Search over biaxial strain in the (0001) plane for a chosen maximum zone-centre phonon frequency without LO shift of LiCoO2 (R-3m)

At what biaxial strain in the (0001) plane does the maximum zone-centre phonon frequency without LO shift of LiCoO2 (R-3m) come to 553.22 cm⁻¹ within 1.00 cm⁻¹? I determined this with PBE calculations in VASP. The available runs cover 0, +1, +2 and +3 % and nothing in between.

The first run, at +1 %, gives 560.91 cm⁻¹.

The result lies above the target. I do not yet know which way to go, so I try +3 %, which gives 544.62 cm⁻¹.

A straight line through the last two runs reaches the target at about +1.9 %. The nearest setting available is +2 %, which gives 552.79 cm⁻¹.

That is close enough, so no further runs were needed.